Let's find, for PtSnSe4 (single layer), the biaxial strain in its plane at which the mean nearest-neighbour distance is 2.526 Å, allowing 0.001 Å either way. The calculations are done with PBEsol in GPAW. The runs available to us cover -2, -1, 0, +1 and +2 %, and nothing in between.

At −1 %, the first calculation comes out at 2.532 Å. So far the result is too high. We know that stretching a crystal usually moves its atoms apart. That points us to −2 %, which comes out at 2.526 Å. That is within the tolerance, so we stop.